At which biaxial strain in the (0001) plane does the mean nearest-neighbour distance of AlGaIn2O6 (P-6m2) come to 1.9875 Å, within 0.0006 Å? Calculations with MACE-MPA-0, run in MACE 0.3.16, are used to settle this. Runs are possible only at the following settings: -1, 0, +1 and +2 %.

Starting at 0 %, the workflow obtains 1.9824 Å.

The latest result is too low. The next setting is taken from the side indicated by the fact that stretching a crystal usually moves its atoms apart, so the search proceeds to +2 %, where the value is 1.9887 Å.

With the target enclosed by the runs at 0 % and +2 %, a setting in between, +1 %, is chosen next. It gives 1.9856 Å.

Between +1 % and +2 %, two neighbouring settings, the result crosses the target of 1.9875 Å, although neither run lands within the tolerance. The workflow reports +2 % as the closest, with 1.9887 Å, and notes that interpolating linearly between the two results gives about +1.6 %.

All of these runs are collected in the following table, in the sequence in which they were carried out.

```
strain (%),mean nearest-neighbour distance (Å)
0,1.9824
2,1.9887
1,1.9856
```